This entry seeks the biaxial strain in the (001) plane at which Hg2SO4 (P2/c) has a density of 6.918 g/cm³. A deviation of 0.007 g/cm³ is accepted. The runs use PET-OMat-S+D3(BJ) in UPET 0.3.1. Runs are available only at the following settings: -3, -2, -1 and 0 %.

The first run, at 0 %, gives 6.781 g/cm³. The value so far is too low. It is known that stretching a crystal usually lowers its density. The next setting is chosen on the side this points to. That setting is -1 %. It gives 6.828 g/cm³. A linear estimate from the last two runs puts the target near -2.9 %. The run is made at -3 %, the closest setting. The result is 6.917 g/cm³. The tolerance is met. The search is complete after three runs.